Which biaxial strain in the (100) plane gives the wanted effective electron mass for FeAsS (P2_1/c)

Target: an effective electron mass of 2.3 mₑ for FeAsS (P2_1/c), within 0.1 mₑ. I vary the biaxial strain in the (100) plane and calculate with optB88-vdW, using CP2K. Before computing the values, I relaxed the structures with LDA. Only -3, -2, -1 and 0 % can be computed, so I stay with those.

Starting point 0 %. Result: 2.8 mₑ. Since the first run sat at an extreme setting and gave too high a value, only one direction is left to search. The next run used -1 %. It gave 2.6 mₑ. Right direction, but not far enough. I go on to -3 %. It gives 2.3 mₑ. That is within the tolerance, so I stop here.